The aim here is to find the biaxial strain in the (110) plane that gives FeNiB2 (I-4m2) a volume per atom of 7.64 Å³, within 0.02 Å³. All runs use PBEsol, in VASP. The calculations cover only the settings -4.5, -3, -1.5 and 0 %.

The search starts at 0 %. This gives 7.79 Å³. The result so far is too high. Since stretching a crystal usually gives it more volume, the next setting is −3 %. It gives 7.51 Å³. By a linear estimate from the last two runs, the target lies at about −1.6 %. The next run is at −1.5 %, the closest setting. It gives 7.64 Å³. The result is close enough to the target. The search took three runs.